The question addressed was which of 14 crystals of two elements attains a density of 2.0 g/cm³, within 0.4 g/cm³. The density was calculated successively for single candidates, using MS2 with VASP. The mean atomic mass was available for every candidate in advance and is tabulated below.

```
candidate	mean atomic mass (u)
SiGe (P3m1)	50.36
V3Ga (Pm-3n)	55.64
TiSi (CsCl type)	37.98
YN (rock salt)	51.46
MgAl (Fd-3m)	25.64
WAs (I4_1md)	129.38
SnO2 (P6_3/mmc)	50.24
GaN (wurtzite)	41.87
Ta2O5 (I4/mmm)	63.13
SiGe (P-3m1)	50.36
SnPb (I-4m2)	162.95
HfO2 (fluorite)	70.16
PdTe2 (CdI2 type)	120.54
KO (P4_2/mnm)	27.55
```

In earlier results for crystals of two elements, candidates with a higher mean atomic mass mostly showed a higher density as well. The search is directed accordingly.

The first candidate was HfO2, for which a density of 11.0 g/cm³ was obtained. The value exceeds the target. Accordingly, MgAl, whose mean atomic mass is lower at 25.64 u, was calculated next and yielded 2.2 g/cm³. The target of 2.0 g/cm³ is thus met within the tolerance, and the search is concluded after two runs.